### Finding the biaxial strain in the (10-10) plane that gives SiGe2Sn (R3m) a chosen mean nearest-neighbour distance

Our task concerns SiGe2Sn (R3m). We look for the biaxial strain in the (10-10) plane at which its mean nearest-neighbour distance is 2.4871 Å, within 0.0010 Å. The calculations use GFN1-xTB and run in tblite. Only the following settings can be chosen for a run: -1, 0, +1 and +2 %.

The first run is at 0 %. It gives 2.4812 Å.

The current value is too low. Here the physics helps, since stretching a crystal usually moves its atoms apart. The next setting is therefore +2 %. It gives 2.4937 Å.

From the last two runs, a linear estimate gives about +0.9 %. The nearest available setting is +1 %. It yields 2.4873 Å.

That is what we wanted. The target of 2.4871 Å is reached within the tolerance, and the search ends after three runs.